Locating the thickness of a film with (110) faces that gives Sc4AlN5 (I4/m) a chosen minimum direct gap

Target: a minimum direct gap of 1.573 eV for Sc4AlN5 (I4/m), within 0.050 eV. The setting varied is thickness of a film with (110) faces, and each run uses PBEsol in Quantum ESPRESSO 7.5. No settings other than 4.9, 9.8, 14.7 and 19.6 Å are available for calculation.

First run: 0.493 eV at 19.6 Å. The search began at one end of the range, where the value came out too low. Moving to the only side left, 9.8 Å gives 0.897 eV. The last step went the right way but not far enough, so the next run is at 4.9 Å. It gives 1.558 eV. That meets the target of 1.573 eV within the tolerance, and the search stops after three runs.

For reference, the runs are tabulated here in the sequence in which they were made.

```
thickness (Å),minimum direct gap (eV)
19.6,0.493
9.8,0.897
4.9,1.558
```